## Matching a wanted band gap among crystals that contain zinc

Our goal is a crystal with a band gap of 1.61 eV, within 0.06 eV, among 14 crystals that contain zinc. With r2SCAN+D3(BJ) in GPAW 26.7.0, we calculate one candidate at a time until we find one. The crystal structures used here had been relaxed beforehand with PBE.

The mean atomic mass of every candidate is known in advance and is given in the following table.

| candidate | structure | mean atomic mass (u) |
|---|---|---|
| ZnO | wurtzite | 40.7 |
| LiZnP | half-Heusler | 34.4 |
| MgZnCdS3 | P3m1 | 49.7 |
| MgZn2CdTe4 | P3m1 | 97.2 |
| ZnIn2Se4 | I-4 | 87.3 |
| ZnO | rock salt | 40.7 |
| MgZn2CdO4 | P3m1 | 41.4 |
| Zn3HgTe4 | P3m1 | 113.4 |
| MgZnO2 | P4/mmm | 30.4 |
| ZnPbCl6 | R-3 | 60.7 |
| MgZnO2 | R3m | 30.4 |
| MgZn3Te4 | P3m1 | 91.4 |
| ZnSiN2 | Pna2_1 | 30.4 |
| ZnS | P3m1 | 48.7 |

Since earlier results for crystals that contain zinc show that those with a higher mean atomic mass mostly have a smaller band gap, we let the mean atomic mass guide our choice.

1. We begin the search with Zn3HgTe4, obtaining a band gap of 0.75 eV.
2. That falls short of the target, so we move to ZnIn2Se4, which has a lower mean atomic mass of 87.3 u. The calculation gives 1.38 eV.
3. Since we are below the target, the next candidate should have a lower mean atomic mass. We choose ZnPbCl6, whose mean atomic mass is 60.7 u, and get 1.04 eV.
4. The rule of thumb fails for ZnPbCl6, whose result lies further from the target than before. The mean atomic mass alone does not settle the matter, and we carry on. Since we are below the target, the next candidate should have a lower mean atomic mass. We choose ZnO (wurtzite), whose mean atomic mass is 40.7 u, and get 1.16 eV.
5. Too low. A crystal with a lower mean atomic mass should bring us closer, so we try MgZnO2 (P4/mmm) with 30.4 u, which gives 2.12 eV.
6. From the last two results, a linear estimate gives a mean atomic mass of roughly 35.9 u. Among the candidates left, LiZnP is nearest with 34.4 u. The result is 1.63 eV.

That makes this crystal the one sought, and no further candidates need to be checked.